### Shear strain between [100] and [001] and the mean nearest-neighbour distance of FeNi3 (Pmmn)

For FeNi3 (Pmmn), the shear strain between [100] and [001] is sought at which the mean nearest-neighbour distance equals 2.4394 Å, with a tolerance of 0.0020 Å. The values are obtained from calculations with PBEsol in VASP. Only the settings 0, +1.5, +3 and +4.5 % are accessible to calculation.

A first calculation is carried out at 0 % and returns 2.4497 Å.
The search began at the edge of the range of settings, where the computed value proved too high. All remaining candidates lie on a single side, and among them +1.5 % is examined next, with a result of 2.4405 Å.
This agrees with the target within the tolerance, so no further calculation is required.